## Finding the biaxial strain in the (100) plane that gives TaW (Cmme) its wanted mean nearest-neighbour distance

This search targets a mean nearest-neighbour distance of 2.7398 Å, within 0.0005 Å, for TaW (Cmme). The variable is the biaxial strain in the (100) plane, and r2SCAN calculations in VASP 6.6.1 supply each value. Only the settings -1, -0.5, 0, +0.5 and +1 % enter the calculations, so the answer must come from among them.

At 0 %, the first calculation yields 2.7408 Å.

The current result is too high, and stretching a crystal usually moves its atoms apart. The next run therefore uses −0.5 % and yields 2.7383 Å. Neither −0.5 % nor 0 % brings the result within the tolerance, although the target of 2.7398 Å lies between their values. The search therefore reports 0 % as the closest, with 2.7408 Å, and estimates from a straight line between the two that the target lies at about −0.20 %.